RbMgF3 (cubic perovskite): reaching a set band gap by adjusting share of Rb replaced by Na

The aim of this search is the share of Rb replaced by Na that brings the band gap of RbMgF3 (cubic perovskite) to 6.16 eV within 0.05 eV. All runs use PBE in VASP 6.6.1. Runs are possible only at 0, 25, 50, 75 and 100 %, so the answer has to come from these settings.

At 50 % I get 6.42 eV. That is too high, but from one run I cannot yet say which way the setting should change. A second run at 25 % gives 6.67 eV.

On a linear estimate through the last two runs, the target lies at about 76 %. I used 75 %, the nearest available, and obtained 6.18 eV. Since this is within the tolerance, no further runs were needed.